For NiSi2 (fluorite), the strain along [001] under uniaxial stress is sought at which the transverse strain equals 1.048 %, with a tolerance of 0.100 %. The values are obtained from calculations with PBE in VASP. Calculations can be performed only at the following settings: -2.4, -1.2, +1.2 and +2.4 %.

A first calculation is carried out at +1.2 % and returns -0.498 %. The result so far is too low. The relation that a crystal that is stretched in one direction usually shrinks across it determines the side on which the search continues, and the calculation at -1.2 % yields 0.484 %. A straight line fitted to the last two values meets the target at approximately -2.6 %. The run at -2.4 %, the setting closest to this estimate, returns 1.012 %. The target is thereby reached within the tolerance, and the search closes after three runs.

The complete set of runs is given in the table below, in chronological order.

| strain (%) | transverse strain (%) |
|---|---|
| 1.2 | -0.498 |
| -1.2 | 0.484 |
| -2.4 | 1.012 |